# Determination of the pressure at which NbBiO4 (Cmmm) attains a prescribed volume per atom

The question addressed here is which pressure yields a volume per atom of 13.160 Å³ for NbBiO4 (Cmmm), within 0.060 Å³. It is answered by PBEsol calculations in VASP. Runs are possible at 0, 4, 8, 12 and 16 GPa only, and no other settings were considered.

The search is started at 0 GPa, which yields 14.009 Å³. The last value was found to be too high. This points to the side of 8 GPa, because pressure lowers the volume per atom, and a value of 13.393 Å³ was obtained with that setting. The last two runs define a straight line that meets the target near 11.0 GPa. The closest setting that can be used is 12 GPa, which gives 13.137 Å³. The result therefore agrees with the target of 13.160 Å³ within the tolerance, so no further runs were made. In total, three runs were required.

All runs described above are listed in the following table in the order in which they were performed.

| pressure (GPa) | volume per atom (Å³) |
|---|---|
| 0 | 14.009 |
| 8 | 13.393 |
| 12 | 13.137 |